In this exercise, we look for the strain along [001] under uniaxial stress at which TiNb2CN2 (I4mm) has a uniaxial stress of -8.1 GPa, to within 0.7 GPa. The calculations use PET-OMat-S in UPET. The settings you can choose from are -1.6, -0.8, +0.8 and +1.6 %, and nothing in between can be run.

Our first run is at +0.8 %. The result is 3.6 GPa. We move to -0.8 %, since the value so far is too high and more stretching needs more tensile stress. This run gives -3.8 GPa. A linear estimate based on the last two runs points to about -1.73 %. We take the nearest available setting, -1.6 %, which gives -8.0 GPa. This lies within the tolerance of the target, so no further runs are needed.